The task is to find the biaxial strain in the (111) plane at which Ru (fcc) has a volume per atom of 13.612 Å³, within 0.020 Å³. Calculations with r2SCAN in the unnamed code provide the answer. For this task, you pick your runs from -1, -0.5, 0, +0.5 and +1 % and from nothing else.

You start at -0.5 % and obtain 13.461 Å³.
So far the result is too low. We know that stretching a crystal usually gives it more volume. This tells us which side to search, and the next run uses 0 %, which gives 13.561 Å³.
The result approaches the target without reaching it, so +0.5 % comes next and gives 13.661 Å³.
None of the available settings works. The results for 0 % and +0.5 % enclose the target of 13.612 Å³, and both lie outside the tolerance. Of the two, +0.5 % comes closest with 13.661 Å³. A linear estimate places the target at about +0.26 %.

The following table gathers the runs described above, in the order in which they ran.

| strain (%) | volume per atom (Å³) |
|---|---|
| -0.5 | 13.461 |
| 0 | 13.561 |
| 0.5 | 13.661 |